Below, the biaxial strain in the (001) plane is varied for Si3Ge3SnC (Pmm2) until its density lies within 0.010 g/cm³ of 4.915 g/cm³. The calculations were done in VASP 6.6.1 with PBEsol. Calculations are available only at the following settings: -3.6, -2.4, -1.2 and 0 %.

Starting at 0 %, we obtain 4.702 g/cm³. Given that the value is too low and that stretching a crystal usually lowers its density, the appropriate next setting is -2.4 %. It yields 4.837 g/cm³. Drawing a straight line through the last two results, we expect the target at about -3.8 %. The run at -3.6 %, the nearest setting we can use, gives 4.908 g/cm³. This meets the target within the tolerance. In total the search took three runs.